**Finding the thickness of a film with (100) faces that sets the electron affinity of GaAlN2 (Pmn2_1)**

Which thickness of a film with (100) faces brings the electron affinity of GaAlN2 (Pmn2_1) to 3.302 eV within 0.010 eV? Runs with HSE06@PBE in GPAW answer this. Geometries were taken from an earlier relaxation with PBE. The available settings are 4.8, 6.3, 7.9 and 9.5 Å. No other settings can be run.

A first calculation at 7.9 Å returns 3.266 eV.

This is too low. One run does not show which way to go, so we try 6.3 Å. It gives 3.303 eV.

This lies within the tolerance of the target. The search took two runs.